AlAgS2 (I-42d): setting the lattice parameter c with the share of S replaced by O

We want to find the share of S replaced by O at which AlAgS2 (I-42d) has a lattice parameter c of 8.5111 Å, give or take 0.0800 Å. To find it, we run MACE-MPA-0 calculations in MACE. The available settings are limited to 0, 25, 75 and 100 %.

Our first try is at 0 %, which gives 10.2979 Å. The first run already used a setting at one end of the range, and its result came out too high. That leaves only the settings on one side, so the next run uses 75 %, which gives 8.5063 Å. That meets the target: at 75 % the value is 8.5063 Å, close enough to 8.5111 Å, after two runs in total.